# The pressure at which MgZnF4 (I4_1/amd) reaches a target lattice parameter c

Which pressure gives MgZnF4 (I4_1/amd) a lattice parameter c of 10.0891 Å, within 0.0100 Å? We address this with PET-OMat-S calculations in UPET. Calculations are available only at 0, 2.5, 5 and 7.5 GPa.

We begin with 2.5 GPa, which gives 10.0105 Å.
The result to date is too low. The next step follows from the fact that pressure usually shortens the lattice parameters. Setting 0 GPa gives 10.0829 Å.
It matches 10.0891 Å within the tolerance. The search ends after two runs.